**Determination of the biaxial strain in the (001) plane required for a given minimum direct gap of YNiBi (half-Heusler)**

This section determines, by calculation with optB88-vdW in SIESTA, the biaxial strain in the (001) plane that gives YNiBi (half-Heusler) a minimum direct gap of 0.78 eV to within 0.02 eV. At settings other than -2, -1, 0 and +1 %, no runs could be done.

The first run, at 0 %, gives 0.61 eV.

The value lies below the target. To establish the direction of change, a further run is made at -1 %, which yields 0.71 eV.

A straight line fitted through the two latest points meets the target near -1.7 %. The closest setting available, -2 %, yields 0.78 eV.

The deviation from the target is now within the tolerance, and the search is concluded.

The following table records each run in the sequence in which it was made.

```
strain (%)  minimum direct gap (eV)
0                              0.61
-1                             0.71
-2                             0.78
```